To find the share of Te replaced by Se that brings the mean nearest-neighbour distance of SnSb2Te4 (C2/m) to 2.97 Å (within 0.01 Å), a series of rev-vdW-DF2 calculations was run in VASP. Only the following settings can be checked: 0, 8.3, 41.7 and 75 %.

At 0 %, the starting point, the result is 3.09 Å. The first run used the setting at one end of the range, and its value came out too high. Only settings on one side remain, so 8.3 % is next. It gives 3.04 Å. Right direction, but short of the target. Going on to 41.7 % gives 2.97 Å. Since this is within tolerance, the search ends after three runs.

Run log, in chronological order:

\begin{tabular}{lr}
\hline
share replaced (\%) & mean nearest-neighbour distance (Å) \\
\hline
0 & 3.09 \\
8.3 & 3.04 \\
41.7 & 2.97 \\
\hline
\end{tabular}